# Tuning the median optical transition energy of MoSe2 (P6_3/mmc) by biaxial strain in the (11-20) plane

To find the biaxial strain in the (11-20) plane giving MoSe2 (P6_3/mmc) a median optical transition energy of 3.730 eV (tolerance 0.005 eV), a series of r2SCAN+D3(BJ) calculations was run in VASP. Permitted settings for the runs: 0, +0.8, +1.6 and +2.4 %.

A first calculation at 0 % yields 3.822 eV. The first run used a setting at one end of the range, and its result was too high. Only settings on one side of it remain, so +1.6 % is run next. It gives 3.766 eV. A straight line through the last two runs reaches the target at about +2.63 %. The nearest available setting is +2.4 %, which gives 3.730 eV. The deviation from the target is within the tolerance, which ends the search.